### Search over biaxial strain in the (0001) plane for a wanted band gap of WMoS4 (P-6m2)

At which biaxial strain in the (0001) plane does the band gap of WMoS4 (P-6m2) reach 1.263 eV within 0.010 eV? Determined by calculations with G0W0@PBE in ABINIT. Crystal structures relaxed with PBE+D3(BJ) before these calculations. Calculations can be run at -1, 0, +1 and +2 % and at no other settings.

At +1 %: 1.223 eV. The value is too low, and the direction is not yet known. A second run at 0 % gives 1.260 eV. That matches 1.263 eV within tolerance, and the search stops here, after two runs.